Calculations with PBE in CP2K are used to find at which biaxial strain in the (001) plane the mean nearest-neighbour distance of CsCaF3 (cubic perovskite) equals 2.506 Å, within 0.001 Å. Calculations are available only at 0, +1, +2 and +3 %.

Starting at +3 %, the result is 2.513 Å. The value found up to this point is too high. Stretching a crystal usually moves its atoms apart, so the search moves to +1 %, where the result is 2.499 Å. A linear estimate from the two latest runs gives about +2.0 %. Running at +2 %, the closest available setting, yields 2.506 Å. The target is reached within the tolerance, and the search finishes here.